Rb2BrCl (P4/mmm): adjusting biaxial strain in the (001) plane to reach a required band gap

We seek the biaxial strain in the (001) plane for which the calculated band gap of Rb2BrCl (P4/mmm) equals 3.92 eV within 0.01 eV. All runs use PBEsol in VASP. Structural relaxation preceded the calculations and was done with PBE. Runs can be carried out at -1.5, 0, +1.5 and +3 %, and at no other setting.

The search starts at +3 %. The result there is 3.83 eV. Since the first run sat at the end of the available range and fell short of the target, the remaining candidates all lie on one side. +1.5 % is taken next and yields 3.88 eV. A linear estimate gives about +0.3 %. The next run uses the nearest available setting, 0 %, and yields 3.92 eV. The target is reached within the tolerance after three runs, and the search ends here.

For reference, the runs described so far are listed below in chronological order.

```
strain (%)  band gap (eV)
3                    3.83
1.5                  3.88
0                    3.92
```